We ask at which pressure the change in volume per atom of LiAu2Sb2 (I4/mmm) reaches -1.48 %, within 0.20 %. We answer this with PET-OMat-S calculations in UPET 0.3.1. Calculations are available only at 0.5, 1, 1.5 and 2 GPa.

Our first run uses 2 GPa and returns -4.94 %. Starting from the end of the range gives a value that falls short of the target. All remaining settings lie on one side. The next choice is 1 GPa, giving -2.65 %. A linear estimate places the target near 0.49 GPa. The closest available setting is 0.5 GPa. The run gives -1.47 %. The target, -1.48 %, is thus met within the tolerance. In total the search took three runs.